Our question concerns LaYO3 (P3m1): what strain along [0001] under uniaxial stress brings its mean nearest-neighbour distance to 2.3133 Å, give or take 0.0006 Å? To find out, we run PBEsol calculations in VASP 6.6.1. Keep in mind that runs are available only at -0.75, 0, +0.75 and +1.5 %, so the answer has to be one of these values.

We begin with a run at 0 %, which gives 2.3082 Å. Since the value is too low and stretching a crystal usually moves its atoms apart, there is no need to test settings on the other side. The next run, at +1.5 %, produces 2.3144 Å. One of the runs at 0 % and +1.5 % is above the target and the other below, so we choose +0.75 % between them. The result is 2.3113 Å. Although the target of 2.3133 Å lies between the results for +0.75 % and +1.5 %, which are neighbours among the available settings, neither result is close enough to count. The best we can report is +1.5 %, giving 2.3144 Å. Interpolating linearly between the two results suggests that the target would be reached at about +1.23 %.

The following table gathers the runs just described, keeping the order in which they were done.

```
strain (%)  mean nearest-neighbour distance (Å)
0                                        2.3082
1.5                                      2.3144
0.75                                     2.3113
```